### Worked example: choosing from arsenic-doped crystals that contain antimony by change in volume per atom

Among 8 arsenic-doped crystals that contain antimony, which one has a change in volume per atom equal to -1.22 %, to within 0.08 %? We answer this by calculating the change in volume per atom of candidates in turn, using r2SCAN in VASP 6.6.1.

From earlier calculations, the distance to the site's neighbours of each candidate is already known, as listed below.

\begin{tabular}{lrrr}
\hline
candidate & crystal structure & defect & mean distance to neighbours (Å) \\
\hline
GaSb & zinc blende & As-doped, cell of 32 atoms & 2.7908 \\
AlGa2Sb2P & P3m1 & As-doped, cell of 24 atoms & 2.4783 \\
SnSb & rock salt & As-doped, cell of 32 atoms & 3.0085 \\
Cu3SbSe4 & I-42m & As-doped, cell of 32 atoms & 2.4842 \\
Nb3Sb & Pm-3n & As-doped, cell of 32 atoms & 2.8971 \\
PbSbS2Br & C2/m & As-doped, cell of 30 atoms & 2.8423 \\
InAlSb2 & R3m & As-doped, cell of 28 atoms & 2.5854 \\
InSb & zinc blende & As-doped, cell of 32 atoms & 2.6878 \\
\hline
\end{tabular}

Previous results for arsenic-doped crystals that contain antimony suggest that a larger distance to the site's neighbours generally accompanies a larger change in volume per atom. The choice of candidate is guided by this.

1. For the first candidate, As-doped InAlSb2, we obtain a change in volume per atom of -1.69 %.
2. Since the value is too low, we choose As-doped InSb, with a larger distance to the site's neighbours of 2.6878 Å, and obtain -1.21 %.

The answer is As-doped InSb, which gives -1.21 %. This took two runs.